Target: a bulk modulus of 39 GPa within 9 GPa. Candidates: 12 crystals of space group P3m1. Calculations: PBEsol, the unnamed code, one at a time.

For each candidate, the mean nearest-neighbour distance is already available from earlier calculations:

| candidate | mean nearest-neighbour distance (Å) |
|---|---|
| CuAuPd2 | 2.653 |
| Hg4TeSe3 | 2.676 |
| Ti3TaAl2N2 | 2.260 |
| Ta3NbC2 | 2.178 |
| Al2Ga4Sb3As3 | 2.513 |
| TaWC | 2.133 |
| Zn2Hg2SeS3 | 2.423 |
| InAlN2 | 1.953 |
| Nb2CoNi2Si4 | 2.346 |
| AlGa5SbAs5 | 2.471 |
| Cd3Te2Se | 2.720 |
| In3NiCu | 2.619 |

In earlier results for crystals of space group P3m1, the bulk modulus is mostly lower where the mean nearest-neighbour distance is larger. This is used to select among the candidates.

Run 1, Ta3NbC2: 262 GPa. Too high. Next candidate, larger in mean nearest-neighbour distance: Cd3Te2Se (2.720 Å), with 44 GPa. The result matches the target 39 GPa, so this is the crystal looked for. The search stops after two runs.